The density of states near the Fermi level across crystals of space group C2/m that contain tungsten and how to locate a target value

Among 10 crystals of space group C2/m that contain tungsten, we look for a density of states near the Fermi level of 0.36 states/eV per atom, within 0.02 states/eV per atom. The density of states near the Fermi level of each candidate is calculated in turn, with r2SCAN in the unnamed plane-wave code.

The following table gives the mean nearest-neighbour distance for each candidate, as obtained in earlier calculations.

```
candidate  mean nearest-neighbour distance (Å)
NbW2Mo3                                 2.7345
Zr2Ta2ReW                               2.8343
CoW7                                    2.7034
Zr2V2WMo                                2.7741
Zr2Nb2ReW                               2.8423
Nb2V2WMo                                2.7143
Zr2V2ReW                                2.7657
TaW7                                    2.7454
WGeSn                                   2.7356
WAs2                                    2.5427
```

The search is guided by a trend seen in earlier results for crystals of space group C2/m that contain tungsten, where a larger mean nearest-neighbour distance mostly goes with a higher density of states near the Fermi level. We start with Zr2Nb2ReW. Its density of states near the Fermi level is 0.58 states/eV per atom. Too high. We therefore choose Zr2V2ReW, with a smaller mean nearest-neighbour distance of 2.7657 Å, and obtain 0.77 states/eV per atom. This is a reminder that mean nearest-neighbour distance is only a guide. The result for Zr2V2ReW went the wrong way, and the search goes on. To bring the result down, we pick a crystal with a smaller mean nearest-neighbour distance, namely WAs2 at 2.5427 Å. The calculation gives 0.36 states/eV per atom. This crystal is the one we were looking for, since its result lies within the tolerance of the target.